The target is a mean nearest-neighbour distance of 1.693 Å for MgHfSi2O7 (C2), with an accepted deviation of 0.001 Å. The required biaxial strain in the (010) plane is found from a series of r2SCAN+D3(BJ)-ATM calculations in the unnamed code. Runs are restricted to the settings -2.4, -1.2, 0, +1.2 and +2.4 %.

Starting at 0 %, the first result is 1.700 Å. Because stretching a crystal usually moves its atoms apart and the current value is too high, −1.2 % is chosen for the next run. It yields 1.696 Å.

A linear estimate places the target at about −2.1 %. Since −2.4 % is the nearest setting available, the next run is made there, with a result of 1.693 Å. The target is thereby met within the tolerance, so no further runs are made.